Goal: a band gap of 2.907 eV (within 0.010 eV) for Al4GaN5 (R3m), reached by changing the biaxial strain in the (0001) plane. Calculations were done with PBEsol in VASP 6.6.1. The possible settings were -1.6, -0.8, 0, +0.8 and +1.6 %, and runs were restricted to these.

Starting at -0.8 %, we obtained 2.761 eV. The value was below the target. Since the direction was not yet known, we tried 0 % next and got 2.820 eV. The direction was right, but the step fell short. We went further, to +0.8 %, and got 2.869 eV. A straight line through the last two runs reached the target at about +1.42 %. The nearest available setting was +1.6 %, which gave 2.910 eV. This was within the tolerance, so the search ended after four runs.

Below, the runs described so far are listed in the order they were carried out.

| strain (%) | band gap (eV) |
|---|---|
| -0.8 | 2.761 |
| 0 | 2.820 |
| 0.8 | 2.869 |
| 1.6 | 2.910 |